## Pressure required for a given lattice parameter c of RuMo2Si6 (P-3m1)

The target is a lattice parameter c of 11.815 Å for RuMo2Si6 (P-3m1), to within 0.003 Å. The setting varied is pressure, and each run uses PBEsol in VASP. The data cover the settings 0, 1.5, 3 and 6 GPa and no others.

At 0 GPa, the starting point, the result is 11.832 Å. At this point the value is too high. From physics, pressure usually shortens the lattice parameters, so 1.5 GPa comes next, with a result of 11.815 Å. With that, the result lies within the tolerance, and the search stops after two runs.